Searching crystals that contain antimony for a chosen estimated Vickers hardness

Using VASP 6.6.1 with PBEsol, the estimated Vickers hardness is calculated for one candidate at a time, to find which of 11 crystals that contain antimony has a value of 4.5 GPa, within 0.1 GPa. The formation energy of each candidate is already known from earlier calculations and is listed in the table below.

| candidate | formation energy (eV/atom) |
|---|---|
| Al2SbAs (C222) | -0.254 |
| GaIn3Sb2P2 (R3m) | -0.123 |
| Ga4In2Sb3As3 (P3m1) | -0.165 |
| AlGa2In2Sb5 (R3m) | -0.076 |
| Al8Sb4AsP3 (I-4m2) | -0.263 |
| In4SbP3 (I-42m) | -0.145 |
| AlGaSbAs (Cm) | -0.211 |
| Ga4InSb5 (I-4) | -0.108 |
| Al4SbAs3 (R3m) | -0.322 |
| Al2In2SbP3 (Amm2) | -0.255 |
| Ga4Sb3As (P-43m) | -0.149 |

Earlier results for crystals that contain antimony show that those with a higher formation energy mostly have a lower value of the estimated Vickers hardness. This was used to guide the choice of candidates. Starting with AlGa2In2Sb5, the estimated Vickers hardness comes out as 3.7 GPa. This is too low, so the next candidate has a lower formation energy: Ga4In2Sb3As3, with -0.165 eV/atom. It gives 4.5 GPa. This matches the target of 4.5 GPa within the tolerance, so the search among the crystals ends here.